The question addressed here is which biaxial strain in the (001) plane gives ZrRu (CsCl type) a density of 9.169 g/cm³, to within 0.030 g/cm³. Runs are carried out with PBEsol in Quantum ESPRESSO 7.5. The available runs are restricted to -2.4, -1.2, 0, +1.2 and +2.4 %.

The first run, at 0 %, gives 9.471 g/cm³. The value so far is too high. Since stretching a crystal usually lowers its density, the next setting lies on the side this indicates, and +1.2 % gives 9.321 g/cm³. On a linear estimate from the two most recent runs, the target lies near +2.4 %. A run at +2.4 %, the nearest available setting, gives 9.168 g/cm³. That lies within tolerance of the target of 9.169 g/cm³, and the search stops after three runs.